Calculations with PET-OMat-S+D3(BJ) in UPET 0.3.1 are used to determine the biaxial strain in the (001) plane at which the volume per atom of InCuSe2 (I-42d) equals 24.150 Å³, within a tolerance of 0.030 Å³. The setup permits calculations at -1.5, -0.75, 0, +0.75 and +1.5 %, and no other values can be chosen.

The run at −1.5 % serves as a starting point and gives 24.099 Å³. It is known that stretching a crystal usually gives it more volume. With the present value too low, the search therefore continues with 0 %, and the result is 24.336 Å³. The runs at −1.5 % and 0 % fall on either side of the target, so we continue at −0.75 % and obtain 24.224 Å³. The search ends without a setting that meets the tolerance. Between the neighbouring settings −1.5 % and −0.75 % the result passes the target of 24.150 Å³, yet both results lie outside the tolerance. The best available is −1.5 %, which gives 24.099 Å³, and a straight-line estimate puts the target at about −1.19 %.